### Among crystals of space group Fm-3m that contain oxygen, a crystal with the wanted lattice parameter a

The lattice parameter a of 12 crystals of space group Fm-3m that contain oxygen is calculated one by one with PBEsol in VASP 6.6.1 until one comes within 0.030 Å of 7.515 Å.

The candidates are listed below together with their known mean atomic masses.

```
candidate,mean atomic mass (u)
Ba2NbSnO6,58.2
Sr2MgSO6,32.8
Ba6GeO8,68.3
Mg2ZrPbO6,44.3
La2MnNiO6,48.7
Sr2TaGaO6,52.2
TiTaSn2O6,56.2
SrTi2SnO6,39.8
TaPb2BiO6,90.0
Ba2LuTaO6,72.7
TiCoBi2O6,62.1
Sr2InPO6,41.7
```

Since earlier results for crystals of space group Fm-3m that contain oxygen show a higher mean atomic mass mostly going with a larger lattice parameter a, the mean atomic mass is used to guide the choice. The first result is that of Ba2LuTaO6: 8.352 Å. This is too high, so a crystal with a lower mean atomic mass is next: Ba2NbSnO6, whose mean atomic mass is 58.2 u. It gives 8.385 Å. For Ba2NbSnO6, the value moved away from the target. The mean atomic mass is evidently not the only factor, and the search continues. With the value too high, a candidate with a lower mean atomic mass follows. SrTi2SnO6, whose mean atomic mass is 39.8 u, gives 7.798 Å. With the value too high, a candidate with a lower mean atomic mass follows. Sr2MgSO6, whose mean atomic mass is 32.8 u, gives 7.512 Å. This crystal is the one that was looked for, and the search ends after four runs.